## Searching crystals of four elements for a target minimum direct gap

We have 14 crystals of four elements and want one whose minimum direct gap is 1.428 eV, give or take 0.040 eV. We calculate the minimum direct gap for one candidate after another with rev-vdW-DF2 in VASP.

From earlier calculations we already have the mean nearest-neighbour distance of each candidate, and we put them in a table.

```json
[
  {"candidate": "SnPb2TeSe2 (P3m1)", "mean nearest-neighbour distance (Å)": 3.0825},
  {"candidate": "ScInH2F2 (R3m)", "mean nearest-neighbour distance (Å)": 2.0399},
  {"candidate": "WMo3Te7Se (P3m1)", "mean nearest-neighbour distance (Å)": 2.7032},
  {"candidate": "W4TeSe4S3 (P3m1)", "mean nearest-neighbour distance (Å)": 2.5116},
  {"candidate": "ZrHfSeS3 (P3m1)", "mean nearest-neighbour distance (Å)": 2.5759},
  {"candidate": "SiSnTe2F2 (Pmn2_1)", "mean nearest-neighbour distance (Å)": 2.2182},
  {"candidate": "Ge4TeSeS2 (Pmm2)", "mean nearest-neighbour distance (Å)": 2.5042},
  {"candidate": "TiSb2O6F2 (P-3m1)", "mean nearest-neighbour distance (Å)": 1.8879},
  {"candidate": "ZrSn2Se4S2 (P3m1)", "mean nearest-neighbour distance (Å)": 2.6789},
  {"candidate": "ScSbTe2Se (R3m)", "mean nearest-neighbour distance (Å)": 2.8810},
  {"candidate": "TaAlPb2O6 (P4/mmm)", "mean nearest-neighbour distance (Å)": 2.0944},
  {"candidate": "Ag2PbSbI (P3m1)", "mean nearest-neighbour distance (Å)": 2.8739},
  {"candidate": "GeSnPCl (Pmn2_1)", "mean nearest-neighbour distance (Å)": 2.5292},
  {"candidate": "YAlB2N4 (P3m1)", "mean nearest-neighbour distance (Å)": 1.7497}
]
```

For crystals of four elements, earlier results tell us something useful: when the mean nearest-neighbour distance is larger, the minimum direct gap is mostly smaller. So we let the mean nearest-neighbour distance steer the search. The first candidate is ScInH2F2, which gives 1.304 eV. That lands too low. We choose TiSb2O6F2, which has a smaller mean nearest-neighbour distance of 1.8879 Å, and get 1.411 eV. This crystal meets 1.428 eV, and we need to look no further.